Our target is a work function of 4.478 eV for Ga3Co (P4_2/mnm), with a tolerance of 0.004 eV. The quantity to vary is the thickness of a film with (100) faces. Calculations are done with PBE in VASP 6.6.1. The calculations are limited to the settings 6.3, 9.4, 12.5 and 15.7 Å.

Start with a run at 9.4 Å. This gives 4.380 eV. The result is below the target. To learn which way the value moves, we run at 6.3 Å. This gives 4.216 eV. That step was in the wrong direction. We turn around and run at 15.7 Å. It yields 4.477 eV. That is close enough to 4.478 eV. No further run is needed.